For Si7PbC8 (P3m1), the pressure is varied until the density lies within 0.020 g/cm³ of 4.755 g/cm³. The density at each setting is calculated with r2SCAN in the unnamed plane-wave code. Runs are available only at 0, 5, 10 and 20 GPa.

A first calculation at 0 GPa yields 4.632 g/cm³. The result so far is too low. Since pressure raises the density, the next run uses 5 GPa, which gives 4.742 g/cm³. With 4.742 g/cm³ at 5 GPa, the target of 4.755 g/cm³ is reached after two runs.